Locating a target density among crystals that contain aluminium

To find a crystal among 11 crystals that contain aluminium whose density is 6.239 g/cm³, within 0.100 g/cm³, we run PBE+D3(BJ) calculations in VASP for one candidate at a time. We already know the mean atomic mass of every candidate, as the table below shows.

| candidate | mean atomic mass (u) |
|---|---|
| Al2Cu (I4/mmm) | 39.17 |
| Al2Sb4As3P3 (P3m1) | 71.56 |
| Al2PBrCl2 (P2/m) | 39.29 |
| AlAuPCl (R3m) | 72.59 |
| AlB6PN6 (Fmm2) | 14.78 |
| AlInSbN (Pm) | 69.39 |
| AlCuO2 (I-42d) | 30.63 |
| AlB3Sb4 (Imm2) | 68.31 |
| AlB5As6 (Amm2) | 44.21 |
| Al2B2SbN3 (R3m) | 29.92 |
| AlB2N3 (Cm) | 15.10 |

For crystals that contain aluminium, a higher mean atomic mass mostly goes with a higher density, as earlier results show. We use this to choose among the candidates.

The search opens with Al2B2SbN3, whose density is 4.503 g/cm³.

This is too low, so we turn to a crystal with a higher mean atomic mass: AlB3Sb4, with 68.31 u. It gives 4.969 g/cm³.

Being below the target, this points to a higher mean atomic mass, so we try AlAuPCl at 72.59 u. It yields 6.282 g/cm³.

This is the crystal we wanted, and the search ended after three runs.